In this example we had 13 crystals of the CsCl type and wanted to find one with a maximum zone-centre phonon frequency without LO shift of 161.8 cm⁻¹, within 7.0 cm⁻¹. We calculated the maximum zone-centre phonon frequency without LO shift with HSE06 in the unnamed plane-wave code, one candidate at a time. We already had the mean atomic mass of all candidates, as shown in the table below.

| candidate | mean atomic mass (u) |
|---|---|
| NiSn | 89 |
| AgRu | 104 |
| TaPd | 144 |
| CoW | 121 |
| FeCo | 57 |
| AlNi | 43 |
| VRh | 77 |
| CoMo | 77 |
| CoNi | 59 |
| VMo | 73 |
| VPt | 123 |
| AlRu | 64 |
| PtRu | 148 |

Among crystals of the CsCl type, a higher mean atomic mass had mostly gone together with a lower maximum zone-centre phonon frequency without LO shift in earlier results. This pattern helped us decide which candidate to try.

The search started with AgRu. The calculation gave 225.8 cm⁻¹. Too high. We moved to a crystal with a higher mean atomic mass and chose VPt, at 123 u. Its result was 158.2 cm⁻¹. This was the crystal we had been looking for, so the search stopped here.